Search over 12 crystals that contain boron for a maximum zone-centre phonon frequency without LO shift of 797.29 cm⁻¹, within 20.00 cm⁻¹. Method: PET-MAD-S 1.6. Program: UPET. One candidate per run. From earlier calculations, the candidates have the following values of volume per atom.

| candidate | volume per atom (Å³) |
|---|---|
| In4BSb2P3 (R3m) | 26.31 |
| SrBIF4 (F-43m) | 17.51 |
| Tl2BC2 (I4/mmm) | 15.42 |
| InBN2 (R3m) | 10.54 |
| B5Sb3N2 (Imm2) | 12.62 |
| ZrHfB2 (Pmc2_1) | 13.24 |
| Li3AgB4C4 (P2/m) | 8.35 |
| LaCd2Ru2B (P4/mmm) | 18.19 |
| HfTiB2 (Pmc2_1) | 11.80 |
| In3B5As8 (Pm) | 19.73 |
| AlInBP3 (Cm) | 18.64 |
| B8PN7 (Cm) | 6.52 |

For crystals that contain boron, earlier results indicate that the maximum zone-centre phonon frequency without LO shift is mostly lower where the volume per atom is larger. The search uses this to decide which candidate to try. The search starts with B5Sb3N2. The result is 913.86 cm⁻¹. Too high. Next is a crystal with a larger volume per atom, Tl2BC2 at 15.42 Å³. Result: 1493.10 cm⁻¹. The result for Tl2BC2 moved away from the target, against the rule of thumb. So the volume per atom is not all that counts. The search goes on. A crystal with a larger volume per atom was needed after this high value, and In4BSb2P3, at 26.31 Å³, was calculated, giving 563.44 cm⁻¹. Too low. Next is a crystal with a smaller volume per atom, In3B5As8 at 19.73 Å³. Result: 799.49 cm⁻¹. This is the crystal searched for. The search ends.